Calculations with PET-MAD-S 1.6 in UPET are used to determine the pressure at which TaNb2AsO10 (Pm) has a lattice parameter b of 3.7045 Å, to within 0.0050 Å. It should be kept in mind that the calculations were restricted to 0, 4, 8, 12 and 16 GPa.

At 0 GPa, the initial run returns 3.7615 Å. The current value is too high, and the physics offers a clear guide here: pressure usually shortens the lattice parameters. Following this, the search turns to 4 GPa, where the value is 3.7306 Å.

The last two runs, joined by a straight line, point to roughly 7.4 GPa. At 8 GPa, the closest setting available, the value is 3.7032 Å. That result is close enough to the target, so no further runs are needed. In total the search took three runs.